We determine the pressure at which Si4Ge4SnC (R3m) attains a lattice parameter c of 48.09 Å to within 0.05 Å, using GFN1-xTB in tblite 0.8.0. Calculations are available only at 0, 1, 2 and 4 GPa.

A first calculation at 0 GPa returns 48.53 Å. 1 GPa is chosen next because the value is too high and pressure usually shortens the lattice parameters. This run gives 48.37 Å.

From a straight line through the last two runs, the target lies near 2.7 GPa. Running at the nearest setting, 2 GPa, yields 48.24 Å. Drawing a straight line through the last two results points to about 3.2 GPa. The run at 4 GPa, closest to this, gives 48.00 Å. Between the neighbouring settings 2 GPa and 4 GPa, the results enclose the target of 48.09 Å without either falling inside the tolerance. The best available value is 48.00 Å, obtained with 4 GPa. Interpolating linearly, the target would be reached at about 3.2 GPa.